Problem: find the share of Ga replaced by Sc for which the calculated transverse speed of sound of ZnGa2O4 (spinel) lies within 0.03 km/s of 3.92 km/s. Method: PBE, in the unnamed code. Only the following settings are available for runs: 25, 50, 75 and 100 %.

The run at 100 % comes first and gives 4.18 km/s. The result at the extreme setting exceeds the target, which leaves settings on a single side. Of these, 75 % is the next to run, and it returns 3.92 km/s. This result is close enough to the target of 3.92 km/s, and we stop here after two runs.